## A search among crystals that contain sulfur for a target minimum direct gap

Which of 14 crystals that contain sulfur has a minimum direct gap of 1.79 eV, within a tolerance of 0.10 eV? To answer this, the minimum direct gap of individual candidates is calculated in turn with PBEsol in FLEUR. The crystal structures used in these calculations had previously been relaxed with HSE06.

Values of the mean atomic mass, available beforehand for every candidate, are collected in the table below.

```
candidate,mean atomic mass (u)
AlAuS2 (I-42d),72
Ga2CuPS2 (I-4m2),50
ZrS2 (Fd-3m),52
ZnS (wurtzite),49
ZnS (P6_3mc),49
MgS (NiAs type),28
MgS (zinc blende),28
PbS2 (Fd-3m),90
CaS (P6_3/mmc),36
LiInS2 (R-3m),46
BeS (P4_2/mnm),21
GeS2 (I-42d),46
CdS (P4_2/mnm),72
Zn2SeS (P-4m2),60
```

As earlier results for crystals that contain sulfur show, those with a higher mean atomic mass mostly have a smaller minimum direct gap, and this relationship informs the order in which candidates are examined. As the first candidate, MgS (NiAs type) is calculated, yielding a minimum direct gap of 3.46 eV. To lower the result, a candidate with a higher mean atomic mass is selected, namely ZrS2 (52 u). It yields 0.41 eV. Since the result falls short of the target, the next candidate is chosen with a lower mean atomic mass. This is CaS, with a mean atomic mass of 36 u, and its calculation yields 2.94 eV. Since the result exceeds the target, the next candidate is chosen with a higher mean atomic mass. This is Ga2CuPS2, with a mean atomic mass of 50 u, and its calculation yields 0.36 eV. To raise the result, a candidate with a lower mean atomic mass is selected, namely LiInS2 (46 u). It yields 1.84 eV. The deviation from the target lies within the tolerance. This crystal is accordingly the one sought, found after five runs.